I looked for a volume per atom of 18.4 Å³, within 0.7 Å³, among 13 crystals of space group P-43m. Each candidate was calculated in turn, using rSCAN in VASP.

The mean atomic mass is already known for every candidate. Here it is:

```
candidate    mean atomic mass (u)
LiAlF4                       18.3
AlB3N4                       14.4
Ta4Fe4BiSb3                 126.8
Ga4SbAs3                     78.2
AlIn3N4                      53.4
Al4Sb3As                     68.5
Al4SbAs3                     56.8
Be4TeSe3                     50.1
In4SbAs3                    100.7
Al3GaP4                      34.3
Ga3AlAs4                     67.0
InB3P4                       33.9
LiGaF4                       25.4
```

Earlier results help here. For crystals of space group P-43m, those with a higher mean atomic mass mostly show a larger volume per atom. So the mean atomic mass guides the search.

First up was AlB3N4. The result was 6.9 Å³. The result was below the target. So I went to a higher mean atomic mass and chose Al4Sb3As (68.5 u). That gave 27.8 Å³. A straight line through the last two results puts the target at a mean atomic mass of about 44.2 u. Of those left, Be4TeSe3 comes nearest, at 50.1 u. It gave 18.5 Å³. That matches 18.4 Å³ within the tolerance. This is the one. It took three runs.